Calculations with PBEsol in Quantum ESPRESSO are made one candidate at a time, to find which of 13 films that contain sulfur has an ionisation energy of 5.830 eV, within 0.080 eV. For every candidate, the mean nearest-neighbour distance is known from previous calculations:

| candidate | crystal structure | film | mean nearest-neighbour distance (Å) |
|---|---|---|---|
| Zn3Hg2SeS4(010) | Imm2 | 7.9 Å | 2.34 |
| Ca3Mo3S4O8(001) | – | 8 Å, S at the surface | 1.97 |
| CuAsS(010) | Pnma | 3.8 Å | 2.20 |
| VGaS4(110) | Cmcm | 5.6 Å | 2.14 |
| Zn2Cd2Te3S(11-20) | – | 9 Å, S at the surface | 2.51 |
| Zn3Se2S(100) | Cmc2_1 | 17.6 Å | 2.35 |
| Si3SO5(110) | – | 11 Å, S at the surface | 1.66 |
| Zr2SO3(100) | – | 10 Å, S at the surface | 2.11 |
| Pb6Te3Se2S(010) | C2/m | 19.9 Å | 2.98 |
| SnPbSeS(11-20) | R3m | 8.4 Å | 2.69 |
| MgCd2S3(11-20) | P3m1 | 4.1 Å | 2.41 |
| LiZnPS4(100) | I-4 | 8.6 Å | 2.12 |
| Zn2Cd3Se2S3(11-20) | R3m | 4.1 Å | 2.36 |

Earlier results for films that contain sulfur show that those with a larger mean nearest-neighbour distance mostly have a lower ionisation energy, which helps guide the choice.

A calculation for Zn2Cd2Te3S(11-20) opens the search and yields 5.435 eV.

To bring the value up, a crystal with a smaller mean nearest-neighbour distance is chosen: Zn2Cd3Se2S3(11-20), at 2.36 Å. It gives 5.902 eV.

This crystal fits, and the search ends here.